# Exercise: choosing from crystals of space group R3m by effective electron mass

The exercise asked which of 9 crystals of space group R3m had an effective electron mass of 0.44 mₑ, within 0.01 mₑ. The effective electron mass was calculated with PBE+D3(BJ) in Quantum ESPRESSO 7.5, one candidate at a time. The table below lists the band gap of each candidate, taken from earlier calculations.

```
candidate      band gap (eV)
HgPbSe2                 0.63
Mg2SbI                  0.37
AgAsNF                  0.82
Bi2Sb2Te2Se3S           0.45
InBi3Se3S3              0.46
BiSbTeSe2               0.34
LuAgNF                  0.59
Al2PBr                  0.67
SnPbP2                  0.47
```

Earlier data on crystals of space group R3m showed a larger band gap mostly paired with a larger effective electron mass. The next candidate was chosen with this in mind. Starting with SnPbP2, we found an effective electron mass of 0.38 mₑ. Since the value was below the target, the search moved to a larger band gap with HgPbSe2, at 0.63 eV, which gave 0.95 mₑ. Being too high, the result led to the choice of LuAgNF, a crystal with a smaller band gap of 0.59 eV, which yielded 0.44 mₑ. This crystal met the target within the tolerance, and the search ended after three runs.